At which pressure does Pr2TiNiO6 (Fm-3m) attain a density of states at the Fermi level of 1.912 states/eV per atom, to within 0.009 states/eV per atom? This was determined from r2SCAN calculations performed with the unnamed plane-wave code. The crystal structures had previously been relaxed with PBEsol. Calculations are available only at the following settings: 0, 4, 8 and 12 GPa.

We began at 4 GPa, which yields 1.938 states/eV per atom. The result is too high. Because one run does not reveal the trend, a further calculation at 8 GPa was carried out, giving 1.895 states/eV per atom. The search ends without a setting that meets the tolerance. The target of 1.912 states/eV per atom falls between the results obtained at 4 GPa and 8 GPa, which are adjacent among the available settings. The nearest value, 1.895 states/eV per atom, belongs to 8 GPa. A straight line between the two results would reach the target at about 6.4 GPa.